This entry searches 8 zinc-doped crystals that contain molybdenum for a change in volume per atom of 0.76 %. A deviation of 0.06 % is accepted. Each candidate is calculated in turn with PBEsol in the unnamed plane-wave code.

Earlier calculations give the distance to the site's neighbours of each candidate. The table lists these values.

| candidate | crystal structure | defect | mean distance to neighbours (Å) |
|---|---|---|---|
| HfMoAs4 | Cm | Zn-doped, cell of 36 atoms | 2.913 |
| GaMo2C | P6_3/mmc | Zn-doped, cell of 32 atoms | 2.889 |
| TiAl4Mo | Amm2 | Zn-doped, cell of 36 atoms | 2.789 |
| TiCoMo | Ima2 | Zn-doped, cell of 24 atoms | 2.546 |
| MoN | P6_3mc | Zn-doped, cell of 48 atoms | 2.162 |
| VMo4Si2Ge | I4/mcm | Zn-doped, cell of 32 atoms | 2.597 |
| MoB4 | Immm | Zn-doped, cell of 25 atoms | 2.099 |
| W2MoSi4Ge2 | Cm | Zn-doped, cell of 27 atoms | 2.647 |

Among zinc-doped crystals that contain molybdenum, a larger distance to the site's neighbours mostly goes with a smaller change in volume per atom. This rule comes from earlier results. It is used to pick the next candidate. The first candidate is Zn-doped TiAl4Mo. Its change in volume per atom comes out as -0.28 %. The target is higher. Hence Zn-doped TiCoMo is tried, whose distance to the site's neighbours is smaller at 2.546 Å. Its value is 1.17 %. The last two results, joined by a straight line, suggest a distance to the site's neighbours of about 2.615 Å. Among those left, Zn-doped VMo4Si2Ge (2.597 Å) is closest, and it gives -0.24 %. The search ends without a match. The results so far and the rule that guided the search place the wanted distance to the site's neighbours between 2.546 Å and 2.597 Å. No untried candidate has a distance to the site's neighbours in that range. The closest result was that of Zn-doped TiCoMo, at 1.17 %.